# Share of P replaced by Sb needed for a given lattice parameter c in InP (wurtzite)

At which share of P replaced by Sb does the lattice parameter c of InP (wurtzite) reach 6.9421 Å, within 0.0100 Å? Calculations with r2SCAN in the unnamed plane-wave code answer this. The settings available for runs are 0, 5.56, 12.5 and 25 %, and no others.

The first run, at 5.56 %, gives 6.8878 Å. The value is below the target. The direction is not yet known, so a second run follows at 25 %. It gives 7.0599 Å. A straight line through the two latest points suggests 11.7 %. Running at 12.5 %, as close as the settings allow, gives 6.9408 Å. The result lies within the tolerance. No further runs are needed.